Calculations with PBE, run in the unnamed plane-wave code, are made one candidate at a time to find which of 12 crystals that contain gadolinium reaches a maximum atomic spin moment of 6.977 μB, within 0.010 μB.

The table lists the volume per atom of each candidate, taken from earlier calculations.

| candidate | volume per atom (Å³) |
|---|---|
| LaGd3S6 (P3m1) | 24.85 |
| GdNi2Ge2 (I4/mmm) | 16.52 |
| NaGdInHg (P4/nmm) | 26.13 |
| GdZnHgPt (F-43m) | 20.51 |
| LaGd3O6 (Pm) | 15.01 |
| GdScSi2 (Amm2) | 20.33 |
| GdGa3O6 (C2/m) | 12.98 |
| GdB6 (Pm-3m) | 9.94 |
| GdSc4In3O12 (P3m1) | 12.27 |
| LaGd3O6 (P3m1) | 15.00 |
| EuGdO2 (R3m) | 19.96 |
| GdYAs2 (R-3m) | 25.14 |

The choice here is guided by earlier results for crystals that contain gadolinium: a larger volume per atom mostly comes with a larger maximum atomic spin moment. First in line is GdSc4In3O12, with a calculated value of 6.716 μB. The value falls short of the target, so the next choice is GdYAs2, whose volume per atom is larger at 25.14 Å³. Its result is 6.935 μB. Too low. A larger volume per atom should help, so NaGdInHg (26.13 Å³) comes next and yields 6.984 μB. That matches the target of 6.977 μB, so this is the crystal that was sought.